Our task is to find the strain along [111] under uniaxial stress at which Zr3Sn (Fm-3m) has a Fermi velocity of 2.155 ×10⁵ m/s, within 0.003 ×10⁵ m/s. Calculations with r2SCAN, run in the unnamed code, will answer it. The choice is restricted to 0, +1.5, +3 and +4.5 %, since these are the only settings at which a run can be made.

Our first calculation is made at 0 %. It gives 2.279 ×10⁵ m/s. Starting at an end of the range gave a value that was too high. That leaves a single direction to search in, and the next choice is +1.5 %. It yields 2.206 ×10⁵ m/s. A straight line through the last two runs reaches the target at about +2.5 %. The nearest setting available is +3 %, which gives 2.161 ×10⁵ m/s. We moved in the right direction, but too little. The next run, further on at +4.5 %, gives 2.145 ×10⁵ m/s. Here the search cannot succeed. The target of 2.155 ×10⁵ m/s falls between the results for the adjacent settings +3 % and +4.5 %, and neither is within the tolerance. The nearer result belongs to +3 % and is 2.161 ×10⁵ m/s. A straight-line estimate puts the target at about +3.6 %.

Here are all the runs from this section, arranged in the order in which they were performed.

| strain (%) | mean Fermi velocity (×10⁵ m/s) |
|---|---|
| 0 | 2.279 |
| 1.5 | 2.206 |
| 3 | 2.161 |
| 4.5 | 2.145 |